Candidates are taken from 13 crystals that contain nitrogen and calculated one by one with GPAW 26.7.0 at the r2SCAN+D3(BJ) level, until one has a density of states near the Fermi level within 0.01 states/eV per atom of 0.16 states/eV per atom. The following table lists the known mean atomic mass of each candidate.

| candidate | structure | mean atomic mass (u) |
|---|---|---|
| Sr2N | R-3m | 63 |
| MoN | P6_3/mmc | 55 |
| InB3PN3 | P3m1 | 28 |
| MoN | rock salt | 55 |
| Ca2N | R-3m | 31 |
| In2B2PN3 | P3m1 | 41 |
| AlB3P2N2 | P3m1 | 19 |
| AgSe2N | Imm2 | 70 |
| VS6N2 | R3 | 30 |
| InB3P2N2 | Cm | 30 |
| AlB3P2N2 | Cm | 19 |
| SiSnN2 | P-6m2 | 44 |
| B3SbN4 | Imm2 | 26 |

Among crystals that contain nitrogen, a higher mean atomic mass has mostly gone with a higher density of states near the Fermi level in earlier results, and the search uses this. First calculated: Ca2N, with a density of states near the Fermi level of 0.27 states/eV per atom. The result exceeds the target. The next choice, AlB3P2N2 (P3m1), has a lower mean atomic mass of 19 u and gives 0.16 states/eV per atom. The result matches 0.16 states/eV per atom, so this crystal is the one sought. The search ends after two runs.